Target: a minimum direct gap of 0.683 eV for ZrHf3Se4S4 (P3m1), within 0.020 eV. The setting to vary is the biaxial strain in the (0001) plane. All runs use PBE+D3(BJ) in VASP 6.6.1. Settings are fixed in advance. They are 0, +0.8, +1.6 and +2.4 %, and runs are possible at these only.

First run: at 0 %, the value is 0.629 eV. The first run used the setting at one end of the range. Its value was too low. Only settings on one side remain. The next run uses +1.6 %. It gives 0.723 eV. The last two runs suggest, on a straight line, a setting of about +0.92 %. The nearest available one is +0.8 %. At +0.8 %, the value is 0.715 eV. No available setting reaches 0.683 eV within the tolerance. The target lies between the results of 0 % and +0.8 %, which are neighbours. Of these, +0.8 % is closer, at 0.715 eV. The line joining the two results meets the target at about +0.50 %.